Target: a minimum direct gap of 1.602 eV ± 0.006 eV for MoSeS (single layer). Setting varied: strain along the line at right angles to a shortest lattice vector under uniaxial stress. Method: PBE, run in VASP. The accessible settings are limited to -1.5, -0.75, 0, +0.75 and +1.5 %.

A first run at 0 % yields 1.572 eV. Too low. With one run the direction is unknown, so a second run is made at −1.5 %. It gives 1.636 eV. By a straight line through the last two points, the target lies at about −0.70 %. −0.75 % is nearest and gives 1.603 eV. This matches the target of 1.602 eV within the tolerance, so the search ends after three runs.